This search covers 13 crystals of space group Cm. The target is a band gap of 1.6 eV, within 0.1 eV, calculated with PBE in Quantum ESPRESSO 7.5 for one candidate at a time. Before these calculations, the structures were relaxed with PBEsol, which is not the method used here. The following table lists the mean atomic mass of each candidate, which is already known.

```
candidate    mean atomic mass (u)
MgZnS2                         38
Ti2TaNbAl8                     49
MgCd3Se2S2                     73
Ge2Bi2Te4Se                   128
MgSnO3                         38
RuTeS                          87
Sc3AlIn2N6                     40
SiGe3Sn2N8                     43
SiGeN2O                        29
Al3Ga2AsP4                     42
Hg10TeSe8S                    140
YAl2Ga2InP6                    49
Hg4Pb4SeS7                    121
```

Among crystals of space group Cm, a higher mean atomic mass has in earlier results mostly gone with a smaller band gap. The search makes use of this.

For the first candidate, SiGe3Sn2N8, the band gap is found to be 1.2 eV. As the value is below the target, SiGeN2O is tried next, having a lower mean atomic mass (29 u). It yields 3.6 eV. This is too high, so a crystal with a higher mean atomic mass is taken next: Al3Ga2AsP4, whose mean atomic mass is 42 u. It gives 1.5 eV. This crystal fulfils the requirement. No further candidates are examined.